This exercise finds the pressure giving CaMg2Sb2 (P-3m1) a transverse speed of sound of 2.747 km/s, within 0.005 km/s. All runs are PBEsol calculations in VASP 6.6.1. Only the settings 0, 2, 4, 6 and 8 GPa are available for runs.

Starting at 0 GPa gives 2.633 km/s.

The first result, taken at an end of the range, was too low. This leaves only one direction open. Running with 4 GPa gives 2.720 km/s.

Fitting a straight line to the last two results puts the target near 5.2 GPa. The run at 6 GPa, the nearest setting, gives 2.744 km/s.

This falls within the tolerance. The search is complete after three runs.